Goal: a volume per atom of 12.77 Å³ for SiGeN2 (R3m), within 0.05 Å³, by varying the biaxial strain in the (0001) plane. All runs use LDA in SIESTA. The available settings are -2, -1, 0, +1 and +2 %. Runs at other settings are not possible.

Run 1 at 0 %: 12.90 Å³. The current value is too high. Since stretching a crystal usually gives it more volume, the next run uses -2 %, which gives 12.43 Å³. The last two runs give a linear estimate of about -0.6 %, so the next run is at -1 %, the nearest available setting. It gives 12.66 Å³. The results for -1 % and 0 % bracket 12.77 Å³, and no setting lies between them. Both miss the tolerance. -1 % is the closer, at 12.66 Å³. A straight line through the two results crosses the target at about -0.5 %.